The task: find the share of Te replaced by Se at which CaY2Te4 (P2/m) has an effective hole mass of 0.298 mₑ, to within 0.001 mₑ. We compute with PBEsol in Quantum ESPRESSO. Runs are possible at 25, 50, 75 and 100 %, and at no other setting.

We begin with 75 %. The result is 0.331 mₑ. Since the value is too high and the direction unknown, we add a run at 50 %. It returns 0.298 mₑ. With this run the target 0.298 mₑ is met within the tolerance. The search is complete after two runs.